## Screening crystals of space group I-42d that contain selenium for a target lattice parameter a

The task is to find which of 9 crystals of space group I-42d that contain selenium has a lattice parameter a of 5.655 Å, within 0.020 Å. The lattice parameter a is calculated for one candidate at a time with SevenNet-l3i5 in SevenNet 0.13.0. The following table lists the mean atomic mass, already known, for each candidate.

| candidate | mean atomic mass (u) |
|---|---|
| InAgSe2 | 95 |
| AlAuSe2 | 95 |
| AlCuSe2 | 62 |
| InCuSe2 | 84 |
| GaAgSe2 | 84 |
| LiInSe2 | 70 |
| AlAgSe2 | 73 |
| ZnBeSe2 | 58 |
| GaCuSe2 | 73 |

Earlier results show that for crystals of space group I-42d that contain selenium the lattice parameter a is mostly larger when the mean atomic mass is higher. The choice of candidates follows this trend.

1. The search begins with ZnBeSe2, which gives 5.497 Å.
2. Since the value falls short of the target, the search moves to a higher mean atomic mass and takes LiInSe2 (70 u). Its result is 6.049 Å.
3. A straight line through the last two results places the target at a mean atomic mass of about 61 u. Of the remaining candidates, AlCuSe2 comes closest, at 62 u, and gives 5.643 Å.

This meets the target within the tolerance, and the crystal sought is thus identified.